# Setting the minimum direct gap of Al2InP3 (P3m1) through the pressure

For Al2InP3 (P3m1), the aim is to find the pressure at which the minimum direct gap becomes 3.191 eV, within 0.010 eV. This was done with GLLB-SC, using GPAW. The structures used here come from an earlier relaxation with PBE, not with the method used for these values. I should say that runs are possible at 0, 2, 4, 6 and 8 GPa and at nothing in between.

The first run, at 2 GPa, gave 3.080 eV.

That is too low, and from one run alone it isn't clear which way to go, so the second run was at 0 GPa. It gave 2.980 eV.

The linear estimate from the two latest runs is about 4.2 GPa. At 4 GPa, the nearest setting available, the result was 3.164 eV.

That is an improvement, but not yet enough, so the next setting was 6 GPa, further in the same direction. It gave 3.230 eV.

4 GPa and 6 GPa are neighbouring settings, and the target of 3.191 eV lies between their results, but neither comes within the tolerance. The closer of the two is 4 GPa, at 3.164 eV. A straight line between the two results would reach 3.191 eV at about 4.8 GPa.

For reference, this is the full list of runs, in the same order as they were carried out.

| pressure (GPa) | minimum direct gap (eV) |
|---|---|
| 2 | 3.080 |
| 0 | 2.980 |
| 4 | 3.164 |
| 6 | 3.230 |